The question here is at which strain along [0001] under uniaxial stress the band gap of RbLuSe2 (R-3m) reaches 2.08 eV, within 0.01 eV. Calculations with PBE in VASP are used to answer it. Within this work, runs are possible at -3, -1.5, 0, +1.5 and +3 % and at no other settings.

First, 0 % is tried, giving 2.04 eV.

The value is too low. Which way to move is not yet known from one run, so +3 % is tried next and gives 1.98 eV.

According to a linear estimate from the last two runs, the target lies near -2.0 %. The closest available setting, -1.5 %, gives 2.06 eV.

Linear estimation from the last two runs gives about -2.6 %. Of the available settings, -3 % lies nearest, and it yields 2.08 eV.

Here the tolerance is met, and the search stops after four runs in total.